The task is to find a biaxial strain in the (0001) plane for Nb3RuN4 (P3m1). At that biaxial strain in the (0001) plane, the volume per atom should be 10.414 Å³, within 0.010 Å³. Calculations with PBEsol in VASP 6.6.1 answer this. The settings at which a calculation may be performed are restricted to -0.75, 0, +0.75 and +1.5 %.

The first run is at 0 %. It gives 10.489 Å³. So far the result was too high. It is known that stretching a crystal usually gives it more volume. That pointed to -0.75 % as the next setting. The run gave 10.418 Å³. At -0.75 % the value is 10.418 Å³. That is within the tolerance. The search is done after two runs.